**Control of the electron mean free path at 300 K of TiAl3 (I4/mmm) by the strain along [001] under uniaxial stress**

For TiAl3 (I4/mmm), we search for the strain along [001] under uniaxial stress that gives an electron mean free path at 300 K of 15.04 nm, within 0.05 nm, using PBEsol as implemented in the unnamed plane-wave code. We compute this quantity only at -0.8, 0, +0.8 and +1.6 %.

The search begins at 0 %, which yields 15.43 nm. Being too high, this result needs a second run to indicate the direction. At -0.8 %, we obtain 15.06 nm. The result meets the tolerance, and no further runs are needed.